The question is which biaxial strain in the (111) plane brings the extinction coefficient at 193 nm of Au (fcc) to 1.292 within 0.006. I calculate this with PBEsol in VASP. The available settings are -1.5, -0.75, 0, +0.75 and +1.5 %, and I have no runs between them.

My first run is at −0.75 % and yields 1.325. The result lies above the target, but the direction is not yet clear from one run, so I try 0 %. That gives 1.327. I turn to the other side with −1.5 %, as the last step went the wrong way. This gives 1.295. That is close enough to the target of 1.292, and the search ends here.